**Setting the volume per atom of Al5Co (P2/m) by biaxial strain in the (001) plane**

At what biaxial strain in the (001) plane does the volume per atom of Al5Co (P2/m) reach 14.992 Å³, within 0.020 Å³? We answer this with PET-OMat-S calculations in UPET. The settings open to us are limited to -1, 0, +1 and +2 %.

Starting at -1 %, we obtain 14.519 Å³.

So far the result is too low, and stretching a crystal usually gives it more volume. That points to +1 %, which gives 14.838 Å³.

Linearly, the target should lie near +2.0 %. The closest setting available is +2 %, and it gives 14.990 Å³.

That is within the tolerance of the target, so the search stops here.